## Finding which of the crystals that contain aluminium reach a wanted elastic constant C44

The question is which of 11 crystals that contain aluminium has an elastic constant C44 within 4 GPa of 26 GPa. Calculations with LDA in VASP are made for one candidate after another. For each candidate, the volume per atom is available from earlier calculations. The table that follows gives these values.

<table>
<tr><th>candidate</th><th>structure</th><th>volume per atom (Å³)</th></tr>
<tr><td>Al2GaSbP2</td><td>P3m1</td><td>22.7</td></tr>
<tr><td>LaScAlBiO6</td><td>R3</td><td>11.7</td></tr>
<tr><td>Al2InSb3</td><td>P3m1</td><td>30.4</td></tr>
<tr><td>Al2InP3</td><td>P3m1</td><td>21.6</td></tr>
<tr><td>Ba2TaAlO6</td><td>P4/mmm</td><td>12.5</td></tr>
<tr><td>AlCu</td><td>CsCl type</td><td>12.6</td></tr>
<tr><td>AlRu</td><td>CsCl type</td><td>12.9</td></tr>
<tr><td>GaAlSb2</td><td>P-4m2</td><td>28.3</td></tr>
<tr><td>AlIn4As2P3</td><td>R3m</td><td>24.8</td></tr>
<tr><td>V3Al3N8</td><td>P-6</td><td>12.2</td></tr>
<tr><td>AlCuO2</td><td>R-3m</td><td>9.7</td></tr>
</table>

Earlier results for crystals that contain aluminium point to a relation between volume per atom and elastic constant C44. A larger volume per atom mostly comes with a lower elastic constant C44. The search is guided by this relation. Beginning with GaAlSb2, the calculated elastic constant C44 is 40 GPa. Since the result is too high, Al2InSb3 is chosen next for its larger volume per atom of 30.4 Å³. It yields 24 GPa. The result meets the target of 26 GPa within the tolerance. This crystal is the one sought, and the search ends after two runs.